**ZnGeN2 (Pna2_1): finding the biaxial strain in the (001) plane that gives the wanted minimum direct gap**

We calculate the minimum direct gap of ZnGeN2 (Pna2_1) with LDA in SIESTA at several values of the biaxial strain in the (001) plane, and stop when it reaches 1.770 eV within 0.030 eV. At present the workflow accepts just the settings 0, +1.5, +3 and +4.5 %.

The first run, at 0 %, gives 2.084 eV. At the outermost setting the first run gives a value that is too high. The remaining candidates all lie on one side, and the next run, with +1.5 %, gives 1.977 eV. By a linear estimate, the target lies at about +4.4 %. The run at +4.5 %, the nearest available setting, gives 1.573 eV. The last two runs define a straight line that meets the target at roughly +3.0 %. We take +3 %, the nearest available setting, and obtain 1.774 eV. That meets the tolerance, and the search for 1.770 eV ends here.

For reference, the table below gives each run described so far, in the order of execution.

```
strain (%)  minimum direct gap (eV)
0                             2.084
1.5                           1.977
4.5                           1.573
3                             1.774
```